This search asks which share of P replaced by Sb gives AlGaAsP (R3m) a lattice parameter c of 7.235 Å, to within 0.020 Å. Each step is a PET-OMAD-S calculation in UPET. Each candidate setting must come from this list: 0, 33.3, 66.7 and 100 %.

The first run, at 33.3 %, gives 6.935 Å. The value falls short, but a single point gives no direction. A second run at 66.7 % yields 7.075 Å.

We continue in the same direction to 100 % and obtain 7.238 Å. That meets the target of 7.235 Å within the tolerance, so no further runs are needed. If we interpolate between the runs, the setting for exactly 7.235 Å is about 99.4 %.